The aim of this experiment is to find the biaxial strain in the plane normal to [001] at which CdSe (wurtzite) has a band gap of 0.41 eV, with a tolerance of 0.01 eV. The runs use LDA in the unnamed plane-wave code. Within this protocol, a run can be made at each of 0, +0.6, +1.2, +1.8, +2.4 and +3 %, and at no setting outside this list.

We begin at 0 %, which yields 0.47 eV.

The value obtained at the extreme setting used first is too high. This leaves only the settings on one side to be examined, beginning with +1.8 %, for which the calculation gives 0.41 eV.

This value satisfies the tolerance, so the protocol stops at this point.